Matching a wanted minimum direct gap within crystals that contain tin

I wanted to find, among 8 crystals that contain tin, one with a minimum direct gap of 2.672 eV give or take 0.040 eV. Each candidate was calculated in turn with HSE06+D3(BJ) in VASP 6.6.1. The crystal structures come from a prior PBE+D3(BJ) relaxation.

Here are the candidates with their known mean atomic mass:

```
candidate  structure  mean atomic mass (u)
SnSeS         P2_1/m                  76.6
SnSe2      CdI2 type                  92.2
Sn3Se2S4          Cm                  71.4
CdSn5O6           Cm                  66.8
SnS2           I-42d                  60.9
MgSnO2          P4mm                  43.8
SnS2          P6_3mc                  60.9
SnS2       CdI2 type                  60.9
```

In earlier results for crystals that contain tin, the ones with a higher mean atomic mass mostly had a smaller minimum direct gap, which is what I used here.

The first candidate is CdSn5O6, and its minimum direct gap comes out as 1.907 eV.

The value is too low, so MgSnO2 is tried next for its lower mean atomic mass of 43.8 u. It gives 2.808 eV.

This is too high, so a crystal with a higher mean atomic mass is next: SnS2 (I-42d), with 60.9 u. It gives 2.652 eV.

This is the one, and the search ends here.